Using LDA in GPAW, we calculate the minimum direct gap of 12 crystals that contain titanium one at a time until one reaches 2.263 eV, within 0.080 eV. The crystal structures had been relaxed beforehand with a different method, PBE+D3(BJ).

For each candidate, the mean atomic mass is known in advance, as the following table shows.

| candidate | mean atomic mass (u) |
|---|---|
| Hf3TiS8 (P-3m1) | 70 |
| TiPb9O11 (P4) | 99 |
| TiPtS4 (P2/m) | 62 |
| TiCl4 (P2/c) | 38 |
| TiCu2P2Cl2 (Fmm2) | 44 |
| TiSn4S10 (P-3m1) | 56 |
| TiHgCl2O2 (Pmm2) | 59 |
| ZrTiO4 (P-3m1) | 34 |
| Hf2TiS6 (P-3m1) | 66 |
| ZrTiI8 (C2) | 115 |
| Ti2AsPCl2 (Pm) | 45 |
| HfTiF8 (P2) | 38 |

To decide which candidate to try, we rely on earlier results for crystals that contain titanium, in which those with a higher mean atomic mass mostly have a smaller minimum direct gap.

For the first candidate, TiHgCl2O2, the calculation gives 1.744 eV.

As this falls short, the next choice is Ti2AsPCl2, whose mean atomic mass of 45 u is lower, and its result is 0.622 eV.

Contrary to the rule of thumb, Ti2AsPCl2 takes us further from the target. The mean atomic mass evidently does not decide everything, and we go on from here. Since the result is below the target, we turn to a crystal with a lower mean atomic mass, namely ZrTiO4 (34 u). It gives 2.365 eV.

The result is too high, so we pick TiCl4, which has a higher mean atomic mass of 38 u. Its calculation gives 2.288 eV.

The search is thus finished after four runs, since this crystal is the one we set out to find.